### Screening of crystals that contain cobalt for a wanted longitudinal speed of sound

Among 12 crystals that contain cobalt, one with a longitudinal speed of sound of 5.835 km/s, within 0.080 km/s, is sought. The longitudinal speed of sound is calculated for one candidate after another with PET-OMat-S in UPET. The mean nearest-neighbour distance of each candidate is known from earlier calculations and is listed below.

```
candidate    structure  mean nearest-neighbour distance (Å)
CoNiW2Si8         P2/m                               2.3332
TaAlCoPt          P4mm                               2.5577
MnFeCo2Ni4        C2/m                               2.4971
Co2PdPt           Pmmm                               2.6437
Co3NiSi2        P2_1/m                               2.3102
Al6CoRh2Ru3       Cmmm                               2.5633
HfCoNiSi2       P4/nmm                               2.3743
Al8Co3Ru5         Pmmm                               2.5420
CoCuPdPt          Pmmm                               2.6346
Fe3Co3Ni5Pt         Pm                               2.4676
Co3Ir2            Immm                               2.4698
Mn2GaCo4Si      P4/mmm                               2.4421
```

Among crystals that contain cobalt, a lower longitudinal speed of sound is mostly seen where the mean nearest-neighbour distance is larger, according to earlier results. This guides the selection. For Co2PdPt, taken first, the longitudinal speed of sound is found to be 4.531 km/s. The value lies below the target. The next candidate, Co3Ir2, has a smaller mean nearest-neighbour distance (2.4698 Å) and yields 4.922 km/s. Too low a value is obtained, so the search moves to a smaller mean nearest-neighbour distance. For CoNiW2Si8, with 2.3332 Å, the result is 6.136 km/s. From a linear estimate through the last two results, the target corresponds to a mean nearest-neighbour distance of about 2.3671 Å. The closest remaining candidate is HfCoNiSi2, with 2.3743 Å, which yields 5.794 km/s. The target value of 5.835 km/s is reached with this crystal, after four runs in total.